The question is at which pressure the density of O (P4_2/mnm) reaches 1.939 g/cm³, within 0.030 g/cm³. We answer it with r2SCAN+D3(BJ)-ATM calculations in the unnamed code. Keep in mind that the calculations are available at 0, 1.5, 3 and 4.5 GPa and at no other settings.

We start at 4.5 GPa. This gives 2.076 g/cm³. At this point the result is too high. It is known that pressure raises the density. Following that, the next run uses 3 GPa, and the value there is 1.955 g/cm³. This falls inside the tolerance, so no further runs are needed. In total the search took two runs.